This search asks which of 13 sheets that contain selenium reaches a density of states near the Fermi level of 0.60 states/eV per atom, within 0.02 states/eV per atom. We use rev-vdW-DF2 in VASP and calculate one candidate at a time. For each candidate, the mean nearest-neighbour distance is known from previous calculations. These values are collected here.

```
candidate                            form  mean nearest-neighbour distance (Å)
Mn2TeSe                      single layer                               2.4217
TiSe2                            4 layers                               2.5541
CoBi2Se4                         2 layers                               2.7035
CrPt3Se8                         2 layers                               2.5156
ZrMoTe2Se2                       2 layers                               2.6683
GeBiSbSe4   parallel, Se over a deeper Se                               2.8079
NbCrSe2S2                        2 layers                               2.4286
CdSiTe2Se                    single layer                               2.7773
Zr2TiWSe8                    single layer                               2.5924
NbW3Se4S4                        2 layers                               2.4632
Hf2TeSe2S                        2 layers                               2.6364
HfTaSe2S2                    single layer                               2.5323
AlAgSb2Se5                   single layer                               2.7235
```

Among sheets that contain selenium, earlier results show that the density of states near the Fermi level is mostly lower when the mean nearest-neighbour distance is larger. This guided which candidate we tried.

We begin the search with CrPt3Se8 and obtain a density of states near the Fermi level of 0.29 states/eV per atom. Since we are below the target, we look for a smaller mean nearest-neighbour distance. For Mn2TeSe it is 2.4217 Å, and the result is 0.60 states/eV per atom. This is the crystal we were looking for, so the search ends here after two runs.